Using LDA in the unnamed plane-wave code, we calculated the work function for one candidate at a time in order to find which of 12 films with (010) faces reaches 4.277 eV within 0.040 eV.

Prior calculations have established the mean nearest-neighbour distance of all the candidates, and we summarise them as follows.

| candidate | crystal structure | film | mean nearest-neighbour distance (Å) |
|---|---|---|---|
| TiVO4(010) | Cmmm | 6.4 Å | 1.8191 |
| NiAuSn8(010) | C222 | 22.8 Å | 2.6713 |
| Ti3Nb3S2O10(010) | – | 10 Å, S at the surface | 1.9787 |
| Ta10Sb2As3P5(010) | – | 8 Å, Sb at the surface | 2.5258 |
| Ta10Bi2As3P5(010) | – | 8 Å, Bi at the surface | 2.5444 |
| Ta10Ge2As3P5(010) | – | 8 Å, Ge at the surface | 2.5031 |
| CsK4(010) | C2/m | 14.7 Å | 4.3745 |
| TiNbO4(010) | Cmmm | 13.4 Å | 1.9245 |
| AlCu(010) | C2/m | 8.0 Å | 2.4381 |
| Cu2AgSn(010) | P2_1/m | 4.3 Å | 2.5804 |
| Si4Ge3C(010) | Cm | 5.5 Å | 2.1307 |
| Pt2SiGe(010) | Pmc2_1 | 17.9 Å | 2.3990 |

Earlier data for films with (010) faces suggest that the mean nearest-neighbour distance and the work function vary in opposite directions: where the mean nearest-neighbour distance is larger, the work function is mostly smaller. The choice of candidates followed this pattern.

We began with TiVO4(010), for which the work function was calculated to be 5.310 eV.

To lower the value, a candidate with a larger mean nearest-neighbour distance was selected. NiAuSn8(010), with 2.6713 Å, gave 4.269 eV.

This crystal thus satisfies the target of 4.277 eV and concludes the search.